Goal: the biaxial strain in the (001) plane that brings the density of Sc3InN4 (C2/m) to 5.701 g/cm³, within 0.006 g/cm³. Each run is a calculation with PET-OMAD-S+D3(BJ) in UPET. Runs are possible only at the following settings: -1.5, -1, -0.5 and 0 %.

The first run, at 0 %, gives 5.660 g/cm³. The value so far is too low. Since stretching a crystal usually lowers its density, the next run moves to -0.5 %, which gives 5.699 g/cm³. This meets the target of 5.701 g/cm³ within the tolerance, which ends the search.